## Setting the density of W2Te2SeS (P3m1): a search over biaxial strain in the (0001) plane

Search over biaxial strain in the (0001) plane for W2Te2SeS (P3m1). Goal: density 9.579 g/cm³ ± 0.040 g/cm³. Each run uses rev-vdW-DF2 in VASP. Runs are available only at -3, -1.5, 0, +1.5 and +3 %.

Starting at +3 %, the calculation gives 8.733 g/cm³. Stretching a crystal usually lowers its density. With the value too low, the next run uses +1.5 % and gives 8.934 g/cm³.

A straight line through the last two runs reaches the target at about -3.3 %. The nearest available setting, -3 %, gives 9.581 g/cm³. The result lies within tolerance. Total: three runs.